## The pressure at which Cu2O (Pn-3m) attains a prescribed minimum direct gap

The aim is to determine the pressure at which the minimum direct gap of Cu2O (Pn-3m) reaches 0.572 eV to within 0.005 eV. The question is addressed through calculations with PBE in FLEUR. The crystal structures used in these calculations had previously been relaxed with r2SCAN. Runs were possible at 0, 2, 4 and 6 GPa only, and the discussion below is confined to these settings.

As a starting point, the calculation at 0 GPa gives 0.540 eV. An extreme setting was chosen for the first run, and the result falls short of the target. Consequently the search is confined to one side of the range. The next run, at 4 GPa, returns 0.607 eV. Linear estimation from the two latest runs suggests a setting of about 1.9 GPa. The nearest available choice, 2 GPa, is calculated next and yields 0.574 eV. With this result, the target of 0.572 eV is met within the tolerance, and the search concludes after three runs.